Calculations with PET-OMat-S in UPET were used to find at which pressure the lattice parameter c of Al5Cu (Pmmn) came to 4.665 Å, within 0.003 Å. Calculations could be carried out only at 0, 1.5, 3 and 4.5 GPa.

At 3 GPa, the starting point, the result was 4.688 Å. 4.5 GPa was tried next and gave 4.667 Å. It had been chosen because the value was too high and because pressure usually shortens the lattice parameters. This met the tolerance, and the search stopped after two runs.